Screening crystals that contain tin by effective hole mass

Among 11 crystals that contain tin, the aim was an effective hole mass of 0.29 mₑ to within 0.04 mₑ. Each candidate was calculated in turn with r2SCAN+D3(BJ) in GPAW 26.7.0. The table below lists the band gap of each candidate from earlier calculations.

```
candidate    structure  band gap (eV)
SnO             Pmn2_1           1.66
HfSnS4            P3m1           1.49
CuSnH12N2O6        P-1           1.70
GeSn3Se4S4       P-3m1           0.41
SnS2            P6_3mc           1.60
HfSnSe2S2        P-3m1           0.50
PtSn2S6           C2/m           1.52
CdSnS2             R3m           0.98
GeSnSe2S2         C2/m           0.46
K2SnI4BrCl        I4mm           0.74
CsSnI2Br        P4/mmm           0.36
```

For crystals that contain tin, a larger band gap had mostly come with a larger effective hole mass in earlier results, so the search followed that trend.

For the first candidate, CsSnI2Br, the effective hole mass came out as 0.04 mₑ.

The value fell short of the target, so we moved to a larger band gap and took HfSnSe2S2 (0.50 eV), which gave 0.29 mₑ.

That matched the target of 0.29 mₑ, so the search stopped after two runs.